Biaxial strain in the (0001) plane as a means of setting the minimum optical phonon frequency of TiSe2 (CdI2 type)

For TiSe2 (CdI2 type), the biaxial strain in the (0001) plane is sought that yields a minimum optical phonon frequency of 139.4 cm⁻¹, with a tolerance of 0.4 cm⁻¹. Answers are obtained from vdW-DF-cx calculations carried out with SIESTA. The available runs are restricted to settings of -1, -0.5, 0, +0.5 and +1 %.

At 0 %, the first result is 136.3 cm⁻¹. This value is too low, and since a single run does not indicate the direction of change, a second run is made at +0.5 %. It gives 134.9 cm⁻¹. The straight line through the preceding two runs meets the target at roughly −1.11 %. At the nearest available setting, −1 %, the result is 140.5 cm⁻¹. From a linear estimate through the last two points, the target is expected near −0.71 %. We therefore run at −0.5 %, the closest available setting, and obtain 139.2 cm⁻¹. The result agrees with the target of 139.4 cm⁻¹ within the tolerance, which concludes the search.

The table below lists each of the runs discussed, in the order of execution.

| strain (%) | min. optical phonon at Γ (cm⁻¹) |
|---|---|
| 0 | 136.3 |
| 0.5 | 134.9 |
| −1 | 140.5 |
| −0.5 | 139.2 |